## Finding the thickness of a film with (10-10) faces that gives NiCu (R-3m) a target density of states near the Fermi level

For NiCu (R-3m), we seek the thickness of a film with (10-10) faces at which the density of states near the Fermi level equals 1.12 states/eV per atom within 0.01 states/eV per atom, using PBEsol calculations in the unnamed code. For reference, the available settings are 3.6, 4.3, 5 and 5.7 Å, and no others.

Starting at 4.3 Å, the calculation gives 1.17 states/eV per atom.

With the value too high and only one point so far, we add a run at 5 Å, which gives 1.12 states/eV per atom.

This falls within the tolerance, so the search is complete.